# Finding a crystal with a given volume per atom among crystals of space group Immm that contain rhodium

The question is which of 11 crystals of space group Immm that contain rhodium has a volume per atom of 12.9 Å³, within 0.1 Å³. It is answered by calculating the volume per atom of the candidates one by one, with MACE-MPA-0 in MACE 0.3.16. The following table lists the mean atomic mass of each candidate, which is already known.

| candidate | mean atomic mass (u) |
|---|---|
| NiRh2 | 88.17 |
| PtRh2 | 133.63 |
| Cu2Rh | 76.67 |
| Co2Ni2Rh | 67.63 |
| Sc3RhC4 | 35.73 |
| Co2Rh | 73.59 |
| Rh2Ir | 132.68 |
| Rh2Ru | 102.30 |
| PdRh2 | 104.08 |
| Pt2RhIrO8 | 67.77 |
| Co4Rh | 67.73 |

The choice of candidates can be guided by earlier results for crystals of space group Immm that contain rhodium. In those, the volume per atom was mostly larger when the mean atomic mass was higher.

To begin with, the volume per atom of Sc3RhC4 is calculated. It is 11.7 Å³. The value is too low. The next candidate is therefore Co2Ni2Rh, whose mean atomic mass of 67.63 u is higher, and 11.8 Å³ is found for it. The result lies below the target. For this reason NiRh2 is taken next, as its mean atomic mass is higher (88.17 u). A value of 13.3 Å³ is obtained. A linear estimate from the last two results gives a mean atomic mass of about 82.69 u for the target. Among those left, Cu2Rh is nearest with 76.67 u. It gives 12.9 Å³. Since the result is close enough to the target, 12.9 Å³, this crystal is taken as the answer.